A crystal with a band gap of 0.8 eV, to within 0.1 eV, is to be found among 9 crystals that contain zinc. Each candidate is calculated in turn with MS2 in GPAW 26.7.0. The crystal structures had been relaxed with PBE before these calculations. The following table gives the known mean atomic mass of each candidate.

| candidate | structure | mean atomic mass (u) |
|---|---|---|
| Mg2ZnS3 | P3m1 | 35 |
| MgZn2O3 | P3m1 | 34 |
| ZnCdSeS | P3m1 | 72 |
| MgZnO2 | Pmc2_1 | 30 |
| Mg3Zn2CdSe6 | P3m1 | 66 |
| Mn3Zn4Cu | Im-3m | 61 |
| ZnCd3TeSe3 | R3m | 96 |
| Na2ZnTe2 | P2_1/c | 73 |
| Zn4CuRe3 | Im-3m | 110 |

Earlier results for crystals that contain zinc show that those with a higher mean atomic mass mostly have a smaller band gap. This was used to guide the choice of candidates.

The calculation for the first candidate, Mg2ZnS3, yields 3.0 eV.

The last value lies above the target. Moving to a higher mean atomic mass, ZnCd3TeSe3 (96 u) is calculated, and 0.8 eV is obtained.

The target of 0.8 eV is matched within the tolerance by this crystal, and the search was closed after two runs.